Searching crystals that contain arsenic for a given Young's modulus

We look among 12 crystals that contain arsenic for one whose Young's modulus is 56.8 GPa, to within 5.0 GPa. Each candidate is calculated separately with r2SCAN in VASP. From earlier calculations, the volume per atom of each candidate is already known:

| candidate | structure | volume per atom (Å³) |
|---|---|---|
| Al2SbAs | R3m | 26.12 |
| In2AgAsTe2 | I-4m2 | 32.08 |
| Al3GaSbAs3 | R3m | 24.40 |
| Sr2CaAsBr3 | P4/mmm | 33.39 |
| AlInAs2 | P-4m2 | 25.48 |
| In3SbAs2 | I-4m2 | 30.68 |
| Al4Sb3As | P-43m | 27.78 |
| TlAs | zinc blende | 30.75 |
| Fe3As | Cu3Au type | 12.73 |
| B4AsP3 | P-43m | 12.12 |
| In4AsN3 | P-43m | 18.41 |
| GaAlAs2 | P3m1 | 22.82 |

The choice is guided by earlier results for crystals that contain arsenic, in which a larger volume per atom mostly meant a lower Young's modulus.

AlInAs2 first. Its Young's modulus is 91.8 GPa.

Above target. Next is Al2SbAs, with a larger volume per atom of 26.12 Å³. Result: 93.8 GPa.

Al2SbAs went the wrong way, against the rule of thumb. The volume per atom does not decide everything. We continue. Since that is too high, we pick a crystal with a larger volume per atom, namely Al4Sb3As at 27.78 Å³. It gives 87.7 GPa.

Since that is too high, we pick a crystal with a larger volume per atom, namely In3SbAs2 at 30.68 Å³. It gives 65.5 GPa.

A straight line through the last two results puts the target at a volume per atom of about 31.82 Å³. Of the candidates left, In2AgAsTe2 comes nearest, at 32.08 Å³, and gives 46.0 GPa.

The last two results, on a straight line, point to a volume per atom of about 31.30 Å³. TlAs is closest with 30.75 Å³ and gives 56.0 GPa.

So this is the crystal we were looking for.